At which strain along [11-20] under uniaxial stress does the volume per atom of InSe (P-6m2) reach 30.48 Å³, within 0.02 Å³? Calculations with MACE-MPA-0+D3(BJ) in MACE 0.3.16 are used to answer this question. Calculations are available only at the following settings: 0, +1.2, +2.4 and +3.6 %.

An initial run is made at +3.6 %, and it gives 30.61 Å³. It is well established that stretching a crystal usually gives it more volume. As the current result was too high, the setting +1.2 % was the sensible next choice, and it returned 30.35 Å³. A linear estimate from the two most recent results points to roughly +2.4 %. The closest setting that can be used is +2.4 %, and it yields 30.49 Å³. This meets the target within the tolerance, and three runs were needed in all.